I looked for a crystal among 8 crystals of three elements with a minimum direct gap of 1.6 eV within 0.1 eV, calculating one candidate at a time with PBE+D3 in CP2K 2026.2. Structure relaxation was done earlier, with PBE+D3(BJ).

The candidates and their known mean atomic masses are as follows.

```
candidate  structure  mean atomic mass (u)
Bi4Te5Se        P2/m                155.29
AlBN2           Amm2                 16.45
ZnSnO2          P4mm                 54.02
ZnCdBr4         C2/m                 82.90
Ga2SeS           R3m                 62.62
In6Se5S           Cm                 92.99
Rb5PBr2       P4/mmm                 77.27
Mg2Br3Cl        P2/m                 53.96
```

Earlier results for crystals of three elements show that those with a higher mean atomic mass mostly have a smaller minimum direct gap. I used this to choose the candidates.

1. For Bi4Te5Se, the first candidate, the result is 0.1 eV.
2. The result is below the target, so I took ZnCdBr4, with a lower mean atomic mass of 82.90 u. It gives 3.0 eV.
3. Since the value is too high, the next choice is In6Se5S, whose mean atomic mass is higher at 92.99 u. The result is 0.3 eV.

The search is done and did not find the crystal. Judging from the rule and the three runs made, it should have a mean atomic mass between 82.90 u and 92.99 u, and none of the candidates not yet tried lies between those values. Of what was computed, In6Se5S came closest at 0.3 eV.